The task is to pick, from 10 crystals that contain lithium, one with an electronic permittivity of 4.08, allowing 0.07 either way. The electronic permittivity of each candidate is calculated with PBEsol in VASP 6.6.1, one at a time. We begin with what earlier calculations tell us: the band gap of every candidate, shown in the table below.

```
candidate  structure  band gap (eV)
Li4IBr3        Pm-3m          4.715
Li3AgCl4       Pm-3m          1.529
Li2PdO2         Immm          1.188
Li4SeS        P4/mmm          2.798
Li2SO4          Fddd          6.120
Li6SeS2       I4/mmm          2.989
Li2TiGeO5     P4/nmm          3.586
NaLi3I4        Pm-3m          4.039
LiBrF6           R-3          3.744
Na2Li2SeO        R3m          1.620
```

A useful guide here comes from earlier results for crystals that contain lithium. In these, a larger band gap is mostly found together with a lower electronic permittivity, and we chose candidates accordingly. The calculation for LiBrF6, the first candidate, gives 2.25. That is too low. The next candidate should have a smaller band gap, so we choose Li2PdO2, with 1.188 eV, and obtain 5.48. Drawing a straight line through the last two results, we expect the target near a band gap of 2.296 eV. The closest remaining candidate is Li4SeS (2.798 eV), which yields 4.21. A straight line through the last two results puts the target at a band gap of about 2.963 eV. Of the candidates left, Li6SeS2 comes nearest, with 2.989 eV, and it gives 4.13. This is the crystal we were looking for, so the search ends here after four runs.